We run Quantum ESPRESSO 7.5 with PBEsol on LiF (rock salt) and change the share of Li replaced by Cs until the Debye temperature lands on 168.6 K, within 10.0 K. The runs are limited to 0, 25, 75 and 100 %, and nothing in between.

The first run, at 75 %, gives 194.6 K.
That is too high, and one run doesn't tell us which way to go, so we try 0 % next, which gives 726.2 K.
We move away from the target with that step. So we turn around and try 100 %, which gives 166.8 K.
That is within the tolerance, so we stop here after three runs.
If we interpolate between the runs, we hit exactly 168.6 K at about 98.4 %.